This entry looks for the pressure at which CuAg2Sn (Pmm2) has a change in volume per atom of -8.100 %, within 0.400 %. The runs use PBE in SIESTA. The settings that can be computed are 5, 10, 15 and 20 GPa.

The first run, at 15 GPa, gives -10.872 %. The value is below the target. A second run at 5 GPa is needed to find the direction. It gives -4.476 %.

By a straight line through the last two results, the target lies at about 10.7 GPa. 10 GPa is the nearest setting that can be used. It gives -8.004 %. This is within the tolerance of the target. The search ends.